Which strain along [1-100] under uniaxial stress gives WS2 (P6_3/mmc) the wanted volume per atom

At which strain along [1-100] under uniaxial stress does the volume per atom of WS2 (P6_3/mmc) reach 17.324 Å³, within 0.020 Å³? We answer this with PBE+D3(BJ) calculations in GPAW 26.7.0. The setting can take the values -1.5, -0.75, 0, +0.75 and +1.5 %, and runs at intermediate settings are not possible.

We start at 0 % and obtain 17.399 Å³. The value so far is too high. Since stretching a crystal usually gives it more volume, the next run moves to −1.5 %. It gives 17.223 Å³.

A straight line through the last two runs reaches the target at about −0.64 %. The nearest available setting is −0.75 %, which gives 17.310 Å³. This is within the tolerance, so the search stops here.

Table of runs to date, in the order performed:

| strain (%) | volume per atom (Å³) |
|---|---|
| 0 | 17.399 |
| −1.5 | 17.223 |
| −0.75 | 17.310 |